**Selection among crystals of space group R3m by volume per atom**

Which of 14 crystals of space group R3m has a volume per atom of 29.977 Å³, within 0.600 Å³? The volume per atom is calculated with PET-OMat-S in UPET 0.3.1, one candidate at a time.

The following table gives the known mean atomic mass of every candidate.

| candidate | mean atomic mass (u) |
|---|---|
| Ga7As5P2 | 66.0 |
| HfAlSiC | 61.4 |
| Ta3VCrC5 | 70.6 |
| B5Sb3As2 | 56.9 |
| CuBiSe2 | 107.6 |
| GaAlSb2 | 85.1 |
| B5SbAs3P | 43.2 |
| CdNiS2 | 58.8 |
| In5AsP4 | 77.3 |
| MgRuAs2 | 68.8 |
| SbAs | 98.3 |
| Ni3Ag3Sn2 | 92.1 |
| InAgS2 | 71.7 |
| Zr2Si3C5 | 32.7 |

Earlier results for crystals of space group R3m show that those with a higher mean atomic mass mostly have a larger volume per atom. This guides the choice of candidates.

We start with Zr2Si3C5, which gives 12.841 Å³. A candidate with a higher mean atomic mass should bring the value up. The next one is GaAlSb2, whose mean atomic mass is 85.1 u, and it gives 30.131 Å³. With a result this close to 29.977 Å³, this crystal is the one looked for, and the search is complete.